Finding the share of Ru replaced by Os that gives RuP2 (Pnnm) the transverse speed of sound I want

The question is at which share of Ru replaced by Os the transverse speed of sound of RuP2 (Pnnm) reaches 3.737 km/s, within 0.050 km/s, and PET-OMat-S calculations in UPET 0.3.1 are used to find it. We can run the calculation at 0, 25, 50, 75 and 100 % and at no other setting.

The search begins at 50 %, which gives 4.110 km/s. That is higher than wanted. To find out in which direction to move, a second run was done at 0 %, with the result 4.693 km/s. From a straight line through the last two runs, the target should be met at around 82 %. The closest setting is 75 %, and it gives 3.902 km/s. A linear estimate from the last two results points to roughly 91 %. Running at 100 %, the nearest setting to that, gives 3.707 km/s. The result is within the tolerance, which ends the search after four runs.